Finding the biaxial strain in the (0001) plane that gives Be3Cd3Se5S (P3m1) a chosen density

We want to know at which biaxial strain in the (0001) plane the density of Be3Cd3Se5S (P3m1) comes to 4.91 g/cm³, allowing a deviation of 0.02 g/cm³. Calculations with PBE in the unnamed plane-wave code give the answer. Keep in mind that the settings are fixed in advance. Only -4.5, -3, -1.5 and 0 % can be used.

At −1.5 %, the first run gives a value of 4.96 g/cm³.

We know that stretching a crystal usually lowers its density. With the current value too high, this points to 0 % as the next setting, which gives 4.85 g/cm³.

Here the search stops without success. The results for the neighbouring settings −1.5 % and 0 % fall on opposite sides of 4.91 g/cm³, and both miss the tolerance. The closer one is −1.5 %, at 4.96 g/cm³. A straight-line estimate between them gives about −0.8 %.